# The strain along [11-20] under uniaxial stress at which Sc2AlN3 (P-3m1) attains a specified volume per atom

The volume per atom of Sc2AlN3 (P-3m1) is to be brought to 10.182 Å³, within 0.009 Å³, by adjusting the strain along [11-20] under uniaxial stress. All runs use PBEsol in VASP. Only the settings -1, 0, +1 and +2 % are accessible to the calculations.

The search begins at 0 %, which gives 10.237 Å³. At this stage the result is too high. It is known that stretching a crystal usually gives it more volume. The search therefore moves to -1 %, where the value is 10.180 Å³. The target is thereby reached within the tolerance, which ends the search after a total of two runs. An interpolation between the runs places the exact value of 10.182 Å³ at approximately -0.96 %.